Using r2SCAN in the unnamed code, we searched for the pressure at which SiSn6C5 (Cm) has a volume per atom of 16.77 Å³, within 0.10 Å³. Only 0, 2, 4 and 6 GPa are available as settings for the runs.

A first calculation at 0 GPa yields 18.64 Å³.
The current result is too high. Because pressure lowers the volume per atom, the search moved to 4 GPa, which gave 16.70 Å³.
This meets the target within the tolerance. The search required two runs.
An interpolation between the runs places exactly 16.77 Å³ at about 3.86 GPa.